Screening crystals that contain oxygen for a target density

The goal is a density of 7.5 g/cm³, with a tolerance of 0.2 g/cm³. We go through 10 crystals that contain oxygen one at a time and calculate the density with SevenNet-0 in SevenNet 0.13.0.

The following table gives the mean atomic mass of the candidates, known before the search.

```
candidate,mean atomic mass (u)
ZrTi3O8 (C222),30
KLaTiNbO6 (F-43m),41
LiZr2BiO6 (R3),49
Al4SiO8 (C2/m),20
VGaO4 (P-42_1m),31
Mg2Zn3O5 (R-3m),32
Sc2P3H3O9 (P6_3/m),19
LaTaPb2O6 (C2/m),83
LaAl2BiO6 (I-42m),50
ZrNb2O6 (Immm),41
```

For crystals that contain oxygen, earlier results indicate that the mean atomic mass and the density mostly rise together. The search therefore picks candidates by their mean atomic mass.

For the first candidate, ZrTi3O8, the calculation yields a density of 4.0 g/cm³. This is too low, so the next candidate has a higher mean atomic mass: LaAl2BiO6, at 50 u. It gives 7.5 g/cm³. This crystal is the one the search looks for, so the search ends here.